To find a crystal among 10 crystals of space group Pn-3m with a minimum direct gap of 1.3 eV, within 0.1 eV, the candidates were calculated one by one with PBEsol, using Quantum ESPRESSO 7.5. The table below lists the volume per atom of the candidates, as obtained in earlier calculations.

| candidate | volume per atom (Å³) |
|---|---|
| Rb3LiO2 | 22.1 |
| Cu2S | 19.2 |
| Mg3As2 | 23.4 |
| K3LiO2 | 18.8 |
| Cu2Se | 22.6 |
| Na3LiO2 | 12.9 |
| Li2O | 11.8 |
| Mg3Sb2 | 28.7 |
| Li2S | 23.4 |
| Na2O | 21.0 |

In selecting candidates, I relied on the trend found earlier for crystals of space group Pn-3m: those with a larger volume per atom mostly showed a smaller minimum direct gap.

The first candidate was K3LiO2, whose minimum direct gap came out as 1.6 eV. Since the result was too high, the next candidate was chosen with a larger volume per atom. This was Na2O (21.0 Å³), which gave 0.7 eV. From the last two results, a straight line suggested a volume per atom of about 19.5 Å³. Among those left, Cu2S was nearest at 19.2 Å³, and its result was 1.3 eV. After three runs, Cu2S was found to meet the target with 1.3 eV.